The aim is to find the pressure at which ZnTe (wurtzite) has a band gap of 1.449 eV, to within 0.020 eV. Runs are made with PBEsol in Quantum ESPRESSO. Only the following settings can be run: 0, 2, 4 and 6 GPa.

At 0 GPa the result is 1.289 eV. First run: extreme setting, value too low. Only the settings on one side remain, so 2 GPa comes next. Result: 1.460 eV. With this, the target 1.449 eV is met within the tolerance. The search is complete.